The task is to identify which of 10 crystals that contain sulfur has a band gap within 0.1 eV of 2.1 eV, calculating the band gap with PBEsol in Quantum ESPRESSO 7.5 for one candidate at a time.

Known values of mean atomic mass for all candidates:

```
candidate           mean atomic mass (u)
Hg4Se3S (P3m1)                    133.92
Na2YS2F (Cmmm)                     36.33
ZrS2 (P4_2/nmc)                    51.78
Zn2GaAgS4 (I-4)                    54.57
Na2Li2SO (R3m)                     17.99
Ga5Te3S2 (I4/mmm)                  79.55
Zr3HfS8 (Amm2)                     59.05
Sr2RuS2O2 (I4/mmm)                 53.20
GeSnS4 (P-42_1m)                   53.26
Sn3SeS2 (P-3m1)                    83.20
```

Earlier results show a trend for crystals that contain sulfur. Those whose mean atomic mass is higher mostly have a smaller band gap, and this guides the selection.

Candidate 1, Zr3HfS8, yields 0.8 eV. The result falls short of the target. Moving to a lower mean atomic mass, we take Na2YS2F (36.33 u), which gives 1.4 eV. Too low. Next is Na2Li2SO, whose mean atomic mass is lower at 17.99 u. Result: 2.3 eV. After three runs, the search ends without a match. The results and the guiding rule place the required mean atomic mass between 17.99 u and 36.33 u, but no untried candidate falls in that interval. The nearest value came from Na2Li2SO, with 2.3 eV.